# Finding the strain along [0001] under uniaxial stress for a target band gap in LaYGa2O6 (R32)

This search concerns LaYGa2O6 (R32) and its band gap. The target is 3.824 eV, with a tolerance of 0.005 eV. The setting to vary is the strain along [0001] under uniaxial stress, and the runs use PBE in GPAW. The crystal structures had been relaxed beforehand with a different method, PBEsol. The available settings are limited to -1, 0, +1 and +2 %.

We begin with a run at 0 %. This gives 3.916 eV. This is too high. With one run, the right direction is unknown. The second run uses +1 %. Its result is 3.877 eV. A linear estimate from the last two runs puts the target near +2.4 %. The closest setting that can be used is +2 %. The run there gives 3.825 eV. This is within the tolerance of the target. The search stops here.